Aim of this experiment: find the biaxial strain in the (010) plane that brings the volume per atom of NbV3O8 (C2/m) to 10.13 Å³ (tolerance 0.02 Å³). Method: PBEsol, as implemented in VASP 6.6.1. For this question, only the settings -1.5, -0.75, 0, +0.75 and +1.5 % are open to us in the runs.

We begin with 0 %, which yields 10.21 Å³.

Known from physics: stretching a crystal usually gives it more volume. With the current value too high, the search moves to -0.75 % and obtains 10.12 Å³.

That is close enough to the target, and no further run is needed.